**Target lattice parameter a across crystals of space group P-1 that contain nitrogen**

The aim is to find, among 8 crystals of space group P-1 that contain nitrogen, one with a lattice parameter a of 5.3293 Å, within 0.0200 Å. Candidates are calculated one by one with PBE in VASP.

The candidates and their known mean atomic masses:

| candidate | mean atomic mass (u) |
|---|---|
| YScN2 | 40.5 |
| HfNF | 70.5 |
| YScIn2N4 | 52.4 |
| Sc8AlGaN10 | 29.8 |
| LaYN2 | 64.0 |
| Sc8GaInN10 | 34.2 |
| Sc2Al3GaN6 | 27.1 |
| ScAl2Ga2N5 | 30.8 |

The choice draws on earlier results for crystals of space group P-1 that contain nitrogen: there, a higher mean atomic mass usually comes with a larger lattice parameter a.

For Sc8GaInN10, the first candidate, the lattice parameter a comes out as 5.5180 Å.

Too high, so the search moves to a lower mean atomic mass and takes Sc2Al3GaN6 (27.1 u), which yields 5.2252 Å.

By a linear estimate from the last two results, the target lies near a mean atomic mass of 29.6 u. The closest candidate left is Sc8AlGaN10 (29.8 u), which yields 5.4489 Å.

After three runs, the search stops without a result. The results and the search rule place the wanted mean atomic mass between 27.1 u and 29.8 u. None of the untried candidates lies in this interval. The nearest value came from Sc2Al3GaN6: 5.2252 Å.